## Matching a wanted effective electron mass among crystals that contain silicon

The task is to find, among 11 crystals that contain silicon, a crystal whose effective electron mass is 0.460 mₑ to within 0.010 mₑ. Each candidate is calculated in turn with PBE+D3(BJ), using VASP 6.6.1. The crystal structures used here had been relaxed beforehand with PBEsol. The table below lists the minimum direct gap of every candidate, taken from earlier calculations.

| candidate | structure | minimum direct gap (eV) |
|---|---|---|
| SiC | P3m1 | 2.910 |
| ZnCdSiO4 | Imma | 1.179 |
| Mg2SiSnN4 | I-4 | 2.473 |
| Si3Ge3N8 | C2 | 2.953 |
| SnSiO4 | C222_1 | 3.056 |
| Si3GeO8 | P3 | 4.768 |
| SiGe3O8 | R-3 | 1.662 |
| Si3GeO8 | C2/m | 3.909 |
| SiGe2SnO8 | Imm2 | 1.769 |
| SiO2 | C2 | 5.733 |
| SiGe5N8 | I-4 | 2.186 |

Among crystals that contain silicon, earlier results show that the effective electron mass is mostly larger when the minimum direct gap is larger, which gives us a sensible order in which to test the candidates. We begin the search with ZnCdSiO4, obtaining an effective electron mass of 0.248 mₑ. The result lies below the target. Following the rule of thumb, we pick a crystal whose minimum direct gap is larger, namely SnSiO4 (3.056 eV), and obtain 0.533 mₑ. A straight line through the last two results puts the target at a minimum direct gap of about 2.575 eV. Of the candidates left, Mg2SiSnN4 is closest, at 2.473 eV. It gives 0.261 mₑ. From the last two results, a linear estimate gives a minimum direct gap of roughly 2.900 eV. Among the candidates left, SiC is nearest with 2.910 eV. The result is 0.465 mₑ. This matches the target of 0.460 mₑ, so the search stops after four runs.